## A search among crystals that contain tantalum for a prescribed density of states near the Fermi level

Among 13 crystals that contain tantalum, a crystal is sought whose density of states near the Fermi level equals 0.296 states/eV per atom to within 0.030 states/eV per atom. Candidates are calculated one after the other with PBE+rVV10L in VASP. The crystal structures used here had previously been relaxed with PBE.

The following table gives the mean atomic mass of every candidate, which is known in advance.

```
candidate           mean atomic mass (u)
TaNb (Cmmm)                        136.9
TaMo (Cmmm)                        138.4
TiTa3C4 (Pm-3m)                     79.8
TiTa3B4 (Pm-3m)                     79.2
TaN (NiAs type)                     97.5
Ta2NbN3 (P-62m)                     82.8
TaW (Cmmm)                         182.4
TiTa2C3 (Immm)                      74.3
TaMn (Cmmm)                        117.9
ZrTa2N3 (P-62m)                     82.5
Sr2TiTaO6 (P4/mmm)                  50.0
TiTa3Si4 (Pm-3m)                    87.9
TiTa3P4 (Pm-3m)                     89.3
```

Among crystals that contain tantalum, a higher mean atomic mass has mostly gone with a higher density of states near the Fermi level in earlier results, and the search makes use of this.

The search begins with TaMo, which gives 0.728 states/eV per atom. With the value too high, TiTa3P4 is chosen next for its lower mean atomic mass of 89.3 u. Its result is 0.714 states/eV per atom. The result lies above the target. Moving to a lower mean atomic mass, the next candidate is Sr2TiTaO6, at 50.0 u, and it gives 0.221 states/eV per atom. This is too low, so a crystal with a higher mean atomic mass is taken next: TiTa2C3, whose mean atomic mass is 74.3 u. It gives 0.310 states/eV per atom. The search is complete, since this crystal meets the target, 0.296 states/eV per atom.